At which thickness of a film with (100) faces does NbCr2WN2 (P4/nmm) reach a mean nearest-neighbour distance of 2.0204 Å, within 0.0009 Å? We answer this with MACE-MPA-0 calculations in MACE 0.3.16. The available settings are 4.5, 6, 7.5 and 9 Å, and runs are limited to these.

First, at 4.5 Å: 2.0186 Å. Because the first run already sat at one end of the range and came out too low, the search can only move to one side. With 6 Å, the result is 2.0208 Å. This lies within the tolerance of the target, so the search ends after two runs.